A series of Stillinger-Weber calculations with LAMMPS was used to identify the biaxial strain in the (001) plane at which the density of ZnTe (zinc blende) comes to 5.530 g/cm³, within 0.009 g/cm³. Calculations are available only at the following settings: -1.2, 0, +1.2 and +2.4 %.

The first setting, 0 %, gives a value of 5.644 g/cm³. It is known that stretching a crystal usually lowers its density. As the value so far was too high, the search moved to +2.4 %, where the result was 5.527 g/cm³. The result is within the tolerance, so no further runs were required. The exact target of 5.530 g/cm³ corresponds, by interpolation between the runs, to about +2.34 %.